**Tuning the electronic permittivity of Zr2N2O (I4/mmm) through the share of Zr replaced by Ti**

The question addressed by these r2SCAN+D3(BJ)-ATM calculations in the unnamed code is at which share of Zr replaced by Ti the electronic permittivity of Zr2N2O (I4/mmm) equals 7.924, within a tolerance of 0.100. Only the settings 0, 25, 50, 75 and 100 % were available for the runs.

A first calculation at 0 % returns 5.294.

The opening run sat at one end of the available settings, and the value it produced was too low. The remaining candidates all lie on one side, so 25 % comes next. Its result is 5.821.

The direction was correct, but the step fell short. Continuing to 75 % gives 7.130.

The result moved toward the target without reaching it, and we continue to 100 %, which yields 7.974.

That value is close enough to the target of 7.924, and no further runs are needed.

By interpolation between the results, a value of exactly 7.924 corresponds to about 98.5 %.

For reference, the runs described so far are listed below in the order of calculation.

| share replaced (%) | electronic relative permittivity |
|---|---|
| 0 | 5.294 |
| 25 | 5.821 |
| 75 | 7.130 |
| 100 | 7.974 |